### The band gap of crystals of space group R-3m that contain selenium and the choice of a candidate

Which of 8 crystals of space group R-3m that contain selenium has a band gap of 0.205 eV, within 0.010 eV? The band gap is calculated with MS2 in VASP, one candidate at a time. The structures used were those relaxed previously with PBEsol, a separate method.

The following table lists the mean atomic mass of each candidate, which is already known.

```
candidate,mean atomic mass (u)
Ge2TeSe,88.0
AgSbSe2,96.9
Pb2TeSe,155.2
Sn2SeS,87.1
Pb5SeS4,124.3
AgBiSe2,118.7
AgAsSe2,85.2
Pb2SeS,131.4
```

For crystals of space group R-3m that contain selenium, previous results indicate that the band gap is mostly larger where the mean atomic mass is higher. Candidates are chosen accordingly.

1. Starting with Pb2TeSe, the result is 0.519 eV.
2. This is too high, so a crystal with a lower mean atomic mass is taken next: AgBiSe2, whose mean atomic mass is 118.7 u. It gives 0.199 eV.

This matches the target of 0.205 eV within the tolerance, so the search is complete.